The search covers 13 crystals of space group P-3m1. The goal is a mean nearest-neighbour distance of 2.9730 Å within 0.0100 Å, calculated for each candidate in turn with r2SCAN+rVV10 in VASP. The table below lists the mean atomic mass of every candidate, which is already known.

| candidate | mean atomic mass (u) |
|---|---|
| GaInTe2 | 109.94 |
| TiPtS4 | 61.86 |
| Ga2TeSe | 86.50 |
| Al2Ge2S5 | 39.95 |
| TiPtSe2S2 | 77.50 |
| ZrPtSe2S2 | 84.73 |
| Ga2Fe2Se5 | 71.78 |
| CdZnS2 | 60.48 |
| VPtSe4 | 93.65 |
| HfSeS | 96.51 |
| Ga2Pb2Te5 | 132.43 |
| HfPtSe2S2 | 99.27 |
| Ti3PO2 | 34.43 |

Earlier results for crystals of space group P-3m1 show that a higher mean atomic mass mostly goes with a larger mean nearest-neighbour distance. We use this to choose the next candidate.

1. The first candidate is Ga2Fe2Se5, and its mean nearest-neighbour distance comes out as 2.4483 Å.
2. That is too low, so the next candidate has a higher mean atomic mass: Ga2Pb2Te5, with 132.43 u. It gives 2.9689 Å.

The value is close enough to 2.9730 Å, so this crystal is the answer.